Locating a prescribed density within crystals that contain copper

The task is to find a crystal with a density of 11.707 g/cm³, within 0.200 g/cm³, among 11 crystals that contain copper. Each candidate is calculated separately with rev-vdW-DF2 in VASP. For each candidate, the mean atomic mass is known in advance, as listed below.

```
candidate   structure  mean atomic mass (u)
Ni4Cu5Pt       P4/mmm                  74.8
CuGe2Sn3O6       P4mm                  55.1
CuBiH4           Cmmm                  46.1
CuSn        NiAs type                  91.1
Cu2OF2           C2/m                  36.2
CuO2           rutile                  31.8
ZnCu2WO4       P4/mmm                  55.0
Cd2CuSn3O6       P4mm                  61.7
ZnCu2GeS4       I-42m                  49.2
CuRu5           P-6m2                  94.8
GaCuTeSe         I4mm                  85.0
```

Among crystals that contain copper, a higher mean atomic mass has mostly gone with a higher density in earlier results. The search uses this to choose among the candidates. We begin with CuSn, which gives 7.834 g/cm³. The result falls short of the target. We therefore turn to CuRu5, whose mean atomic mass of 94.8 u is higher. Its value is 11.791 g/cm³. This value is close enough to the target of 11.707 g/cm³. The search among the crystals ends here.